Screening crystals that contain magnesium by effective electron mass

Using LDA in FLEUR, candidates among 8 crystals that contain magnesium are calculated one by one until one has an effective electron mass within 0.010 mₑ of 0.217 mₑ. The crystal structures were relaxed beforehand with another method, PBE. Known band gaps of the candidates, from earlier calculations, are listed below.

| candidate | structure | band gap (eV) |
|---|---|---|
| Mg2Cd2TeSe3 | P3m1 | 0.7 |
| LaLuMgO4 | I4mm | 2.8 |
| Mg3Te2Se | P3m1 | 1.6 |
| MgCd2Se2S | Imm2 | 0.9 |
| MgZnSn2O6 | R3 | 1.7 |
| MgZnAl4O8 | F-43m | 4.2 |
| MgZnSe2 | P3m1 | 1.3 |
| Mg3HgS4 | P3m1 | 1.1 |

For crystals that contain magnesium, earlier results suggest that a larger band gap mostly comes with a larger effective electron mass. The candidates are picked with this in mind.

The first candidate is MgCd2Se2S, with an effective electron mass of 0.110 mₑ. Too low. Next is MgZnSn2O6, chosen for its larger band gap of 1.7 eV, and it gives 0.222 mₑ. This is the crystal that was looked for, so the search ends here.